Finding a given formation energy among crystals that contain magnesium

Which of 12 crystals that contain magnesium comes to a formation energy of -1.6392 eV/atom, give or take 0.1000 eV/atom? To find out, r2SCAN calculations in VASP are run for one candidate at a time. Values of the mean nearest-neighbour distance from earlier calculations are available for all candidates and are shown below.

```
candidate	structure	mean nearest-neighbour distance (Å)
MgCdSnO3	Pmm2	2.0160
Mg3ZnS4	P-43m	2.3901
MgZnCdTe3	P3m1	2.7349
MgIr2O4	spinel	2.0461
MgZn3Se2S2	R3m	2.3865
Li6MgZn	P4/mmm	2.8266
MgAg2GeSe4	Ama2	2.4789
MgPt	CsCl type	2.7140
La2MgSiO6	R-3	1.9607
Mg2Al3GaO8	R-3m	1.9274
Mg3Zn2CdO6	P3m1	1.9802
Mg7Pd3	Im-3m	2.7063
```

Earlier results for crystals that contain magnesium show that those with a larger mean nearest-neighbour distance mostly have a higher formation energy, and this guides the choice of candidates. Starting with Mg7Pd3, the calculation gives -0.4076 eV/atom. As the result is too high, the search moves to a smaller mean nearest-neighbour distance and takes MgZn3Se2S2 (2.3865 Å), which comes out at -1.0680 eV/atom. By a linear estimate from the last two results, the target corresponds to a mean nearest-neighbour distance near 2.1099 Å. The closest remaining candidate is MgIr2O4 (2.0461 Å), which yields -1.2212 eV/atom. Since the result lies above the target, the next candidate should have a smaller mean nearest-neighbour distance. The crystal La2MgSiO6, with 1.9607 Å, gives -3.5011 eV/atom. The last two results, taken on a straight line, point to a mean nearest-neighbour distance of about 2.0304 Å, so MgCdSnO3 is chosen, whose mean nearest-neighbour distance of 2.0160 Å is closest among those left. It gives -1.6616 eV/atom. This meets the target of -1.6392 eV/atom within the tolerance, so this crystal is the match, after five runs.